Using vdW-DF-cx in VASP, candidates from 13 crystals that contain oxygen are calculated one after the other until one has a band gap within 0.200 eV of 4.105 eV. No relaxation was part of these runs. The structures had already been relaxed with r2SCAN.

Already available for every candidate is the mean atomic mass, listed here.

```
candidate	mean atomic mass (u)
Al2TeO2 (I4/mmm)	43
TaSbO5 (I4mm)	55
TaNbO5 (P2_1/m)	51
LaYAl2O6 (Imm2)	38
PdPb2O3 (Immm)	95
Au3SbO4 (P-43n)	97
IrW3O8 (Immm)	73
Sr3HfTiO7 (I4mm)	50
ZrO2 (Pca2_1)	41
BaSr2Ti3O9 (P4/mmm)	40
ZrHfTi2O8 (Pmmm)	41
Ag2BiO3 (Pnn2)	79
NbO2 (rutile)	42
```

Among crystals that contain oxygen, a higher mean atomic mass has mostly gone with a smaller band gap in earlier results, so the choice is made with that in mind.

The search starts with ZrHfTi2O8, whose band gap comes out at 1.873 eV. Below target, so the next pick is LaYAl2O6, whose mean atomic mass, 38 u, is lower. Result: 4.104 eV. Close enough to 4.105 eV. This crystal is the one, found after two runs.